**Searching crystals that contain aluminium for a crystal with a given minimum direct gap**

This report follows a search among 13 crystals that contain aluminium. The target is a minimum direct gap of 5.66 eV within 0.20 eV, and we calculate each candidate with SCAN in VASP 6.6.1.

The table shows the volume per atom of every candidate, taken from earlier calculations.

| candidate | structure | volume per atom (Å³) |
|---|---|---|
| KAlSiO4 | P6_3 | 14.286 |
| ScAlN2 | R-3m | 9.807 |
| Al2GaN3 | P3m1 | 10.711 |
| AlBN2 | P3m1 | 8.179 |
| AlGaInAs3 | P3m1 | 24.549 |
| ScAl2N3 | P3m1 | 11.694 |
| AlP | wurtzite | 20.404 |
| AlIn4AsP4 | Imm2 | 24.868 |
| Al3GaIn4N8 | Cm | 12.958 |
| K2ZrAlBO6 | R3m | 13.810 |
| BaAlSiH | P3m1 | 21.254 |
| InAlN2 | P3m1 | 12.873 |
| InAlN2 | R3m | 12.867 |

The choice follows a trend from earlier results for crystals that contain aluminium: where the volume per atom is larger, the minimum direct gap is mostly smaller.

Our first calculation, for Al3GaIn4N8, yields a minimum direct gap of 1.14 eV. We are below the target and move to a smaller volume per atom: AlBN2, at 8.179 Å³, yields 5.66 eV. AlBN2 meets the target with 5.66 eV, after two runs.